### Finding the share of Ti replaced by Hf that gives Ti3MoN2 (Imm2) the wanted density

This entry tracks the search for the share of Ti replaced by Hf that brings the density of Ti3MoN2 (Imm2) to 8.584 g/cm³, within 0.300 g/cm³, using PET-OMAD-S calculations in UPET 0.3.1. Keep in mind that results exist only at 0, 33.3, 50, 83.3 and 100 %.

At 83.3 %, the first result is 11.821 g/cm³. Too high so far. To see which way the value moves, we add a run at 50 %, which gives 9.661 g/cm³. From the last two runs, a linear estimate gives roughly 33 %. The next run is at 33.3 %, the nearest available, and gives 8.633 g/cm³. This is close enough to the target of 8.584 g/cm³, and the search ends after three runs.